We ask at which biaxial strain in the (111) plane the in-plane stress of KNbH3 (cubic perovskite) reaches −1.5 GPa, within 0.3 GPa, and answer with PBE calculations in VASP 6.6.1. We restrict the search to -2, -1, +1 and +2 %, since these are the only settings at which a run is possible.

We start with +2 % and obtain 2.6 GPa.

So far the result is too high. We know that more stretching needs more tensile stress. This points us to +1 %, and the run there gives 1.3 GPa.

A straight line through the last two runs reaches the target at about −1.2 %. The nearest available setting is −1 %, which gives −1.4 GPa.

This is within the tolerance, so the search stops here.